### Finding a chosen band gap among crystals of space group P3m1

Which of these 11 crystals of space group P3m1 has a band gap of 2.5 eV, within 0.1 eV? The band gap is calculated with rSCAN in GPAW, one candidate at a time. Earlier calculations already give the formation energy for every candidate, as listed here.

| candidate | formation energy (eV/atom) |
|---|---|
| ZnBeS2 | -1.0781 |
| In2CS | 0.0975 |
| CdPbS2 | -0.6055 |
| AlBSbP | -0.1697 |
| MgHgS2 | -0.9638 |
| MgZn2Se3 | -1.0420 |
| Al2CS | -0.6311 |
| MgZn2O3 | -2.0394 |
| CdHgS2 | -0.5411 |
| GaBSbP | -0.0916 |
| AlSbAs2 | -0.1371 |

The choice here is guided by earlier results for crystals of space group P3m1, where a higher formation energy has mostly come with a smaller band gap. The first crystal calculated is GaBSbP. Its band gap is 0.9 eV. Since the result is below the target, a crystal with a lower formation energy comes next. MgZn2Se3, at -1.0420 eV/atom, gives 2.1 eV. Too low. Moving to a lower formation energy, the next choice is ZnBeS2 (-1.0781 eV/atom), which yields 3.6 eV. After three runs, the search ends without a match. The results so far and the rule that guided the search point to a formation energy between -1.0781 eV/atom and -1.0420 eV/atom, but none of the untried candidates falls in that range. The closest result was that of MgZn2Se3, at 2.1 eV.